The aim is the share of S replaced by Se giving LuS (rock salt) a bulk modulus of 113.6 GPa, within 1.0 GPa, found by PBEsol calculations in the unnamed code. The computed data cover only the settings 0, 25, 50, 75 and 100 %.

Run one, at 50 %, gives 102.4 GPa.

To learn which way raises the value, which is too low, a second run at 0 % follows, with 113.2 GPa.

As this lies within the tolerance, no further runs are needed. The search took two runs.